At which biaxial strain in the (001) plane does Mg2Pb (antifluorite) attain a strain normal to the plane of 0.6 % (tolerance 0.1 %)? This is addressed with PET-OMat-S calculations performed in UPET 0.3.1. Calculations are available only at the following settings: -1.5, -0.75, +0.75 and +1.5 %.

The first setting, −1.5 %, yields 0.9 %. The result so far is too high. Given that a crystal that is stretched in a plane usually gets thinner across it, −0.75 % is chosen next and yields 0.4 %. Neither −1.5 % nor −0.75 %, two neighbouring settings whose results enclose the target of 0.6 %, comes within the tolerance. −0.75 % is closest, with 0.4 %. By linear interpolation, the target would be reached at about −1.05 %.